Task: which of 10 crystals of space group Cm that contain arsenic has a formation energy of -0.36 eV/atom, within 0.02 eV/atom? We calculate the formation energy with PBE in GPAW, one candidate at a time. Earlier calculations give the volume per atom of each candidate. The table lists them.

```json
[
  {"candidate": "In5SbAs4", "volume per atom (Å³)": 30.65},
  {"candidate": "AlGa5As6", "volume per atom (Å³)": 23.91},
  {"candidate": "Al5GaAs6", "volume per atom (Å³)": 23.65},
  {"candidate": "AlIn2Sb2As", "volume per atom (Å³)": 31.67},
  {"candidate": "Ag2As2TeSe2S3", "volume per atom (Å³)": 28.45},
  {"candidate": "Al2Ga2Sb3As", "volume per atom (Å³)": 28.35},
  {"candidate": "AlGa4As5", "volume per atom (Å³)": 23.89},
  {"candidate": "Cu2As2TeSe2S3", "volume per atom (Å³)": 25.90},
  {"candidate": "Al5InAs3P3", "volume per atom (Å³)": 23.06},
  {"candidate": "Au2As2TeSe2S3", "volume per atom (Å³)": 27.77}
]
```

Which candidate comes next? For crystals of space group Cm that contain arsenic, earlier results help. A larger volume per atom there mostly means a higher formation energy. Candidate 1 is Al2Ga2Sb3As. We get a formation energy of -0.22 eV/atom. The result is too high, so we go to a smaller volume per atom. The next candidate is Cu2As2TeSe2S3 (volume per atom 25.90 Å³). We get -0.01 eV/atom. With Cu2As2TeSe2S3, we are further from the target than before. The rule of thumb is not exact, and the volume per atom is not the whole story. We continue. Being too high, this calls for a candidate with a volume per atom that is smaller. Al5InAs3P3, at 23.06 Å³, gives -0.49 eV/atom. The linear estimate for the volume per atom is about 23.83 Å³. No crystal left matches it exactly. AlGa4As5 comes closest with 23.89 Å³ and gives -0.37 eV/atom. This value is close enough to -0.36 eV/atom. We have found our crystal.